Search over 11 crystals of space group Cm for an estimated Vickers hardness of 7.57 GPa, within 0.40 GPa. One PBE calculation per candidate, run in the unnamed plane-wave code. From earlier calculations, the bulk modulus of each candidate is known:

```
candidate,bulk modulus (GPa)
SiGe3,66.62
Al3GaSbAs2P,63.28
AlIn3Sb4,39.34
AlGa4InN6,165.86
AlInSbP,53.94
GaAlN2,183.27
Ga4In2As3P3,62.83
Al2Ga4As3P3,70.29
AlIn3Sb2P2,48.09
AlGa2InAs4,57.66
Al3InSb2P2,58.30
```

In earlier results for crystals of space group Cm, bulk modulus and estimated Vickers hardness mostly rise together: a higher bulk modulus goes with a higher estimated Vickers hardness. The next candidate is chosen on that basis.

Run 1, AlGa4InN6: 14.27 GPa. Too high, so a crystal with a lower bulk modulus is next: SiGe3 (bulk modulus 66.62 GPa). It gives 7.69 GPa. This crystal meets the target within the tolerance. The search stops here.